The goal is a mean nearest-neighbour distance of 2.5333 Å, within 0.0300 Å. The candidates are 15 crystals that contain magnesium. We compute them one by one using MACE-MPA-0 in MACE 0.3.16. The mean atomic mass is available for all candidates. Here are the values:

```
candidate            mean atomic mass (u)
MgZn2CdO4 (C2)                      41.43
RbMgBO3 (P6_3/mmc)                  28.10
Mg3AlGaO6 (R3m)                     24.15
MgZnW2O8 (P2)                       48.78
Mg4Se3S (Cm)                        45.77
MgZn3Cd3O7 (Cm)                     47.83
MgZnCd2Se4 (P222_1)                 78.80
Mg2ZnO3 (I4/mmm)                    27.00
Sr2MgIrO6 (Fm-3m)                   48.78
MgZn2O3 (I-4m2)                     33.84
Mg2Pb4SeS5 (P3m1)                   93.06
MgZnAsBr (R3m)                      61.13
MgCdO2 (Pmmn)                       42.18
MgAl4CdS8 (F-43m)                   35.79
MgCd5Se3S3 (Pm)                     76.62
```

Earlier results for crystals that contain magnesium show a trend. Those with a higher mean atomic mass mostly have a larger mean nearest-neighbour distance. We use this to guide the choice. We start with Mg2Pb4SeS5. The result is 2.6677 Å. Too high. We move to MgZnCd2Se4, whose mean atomic mass is lower at 78.80 u. That gives 2.5729 Å. Fit a line through the two latest results. It suggests a mean atomic mass of roughly 72.84 u. Among the rest, MgCd5Se3S3 is closest with 76.62 u. That gives 2.5743 Å. That is a step back. MgCd5Se3S3 moved away from the target, against the trend. So the mean atomic mass alone does not decide it. Since the result is above the target, we pick MgZnW2O8, with a lower mean atomic mass of 48.78 u. Result: 1.9173 Å. We fell short. So we pick MgZnAsBr, which has a higher mean atomic mass of 61.13 u. The result is 2.5158 Å. This is close enough to 2.5333 Å. So this crystal is the one we wanted.